# Selecting crystals of the CdI2 type by density

Among 10 crystals of the CdI2 type, one with a density of 6.970 g/cm³ within 0.200 g/cm³ is sought. optB86b-vdW calculations in VASP 6.6.1 treat one candidate at a time. For every candidate the mean atomic mass is available beforehand:

```
candidate  mean atomic mass (u)
PdTe2                       121
HfTe2                       145
ZrSe2                        83
TaSe2                       113
PtTe2                       150
PtS2                         86
MgI2                         93
SnSe2                        92
TaS2                         82
SnS2                         61
```

In earlier results for crystals of the CdI2 type, those whose mean atomic mass is higher mostly have a higher density. The selection follows this rule, restricted to crystals of the CdI2 type.

A first calculation for PtS2 yields 7.861 g/cm³.

Too high: the search moves to a lower mean atomic mass, choosing TaS2 (82 u). The result is 7.065 g/cm³.

This matches the target of 6.970 g/cm³ within the tolerance, so the crystal is the one looked for.